For W2Mo2Te4Se3S (single layer), the minimum direct gap depends on the biaxial strain in its plane. The aim is to find the setting that gives 1.559 eV within a tolerance of 0.010 eV, and GLLB-SC calculations in GPAW 26.7.0 are used for this. Prior to these calculations, each crystal structure was relaxed with r2SCAN. Only a limited set of settings is available for the calculations, namely 0, +0.5, +1 and +1.5 %.

The search is begun at 0 %, where 1.807 eV is found. At the first setting, which lies at one end of those available, the value is too high. It follows that the next candidate is +0.5 %. This run gives 1.730 eV.

A straight-line estimate from the last two runs gives approximately +1.61 %. The nearest possible setting, +1.5 %, is taken, and a value of 1.559 eV results. The target of 1.559 eV is thus met within the tolerance, and the search is complete after three runs.